# Effect of biaxial strain in the (001) plane on the mean nearest-neighbour distance of Si5SnC2 (Cm)

At which biaxial strain in the (001) plane does the mean nearest-neighbour distance of Si5SnC2 (Cm) reach 2.0704 Å, within 0.0010 Å? Calculations with GFN1-xTB in tblite 0.8.0 answer this question. Runs are restricted to -1.5, 0, +1.5 and +3 %, and no intermediate settings can be computed.

Starting at +3 %, the calculation yields 2.0877 Å. Because stretching a crystal usually moves its atoms apart, a value that is too high calls for a move toward +1.5 %. The run there gives 2.0786 Å. A straight line through the last two runs reaches the target at about +0.1 %. The nearest available setting is 0 %, which gives 2.0698 Å. That is close enough to 2.0704 Å, so the search stops after three runs.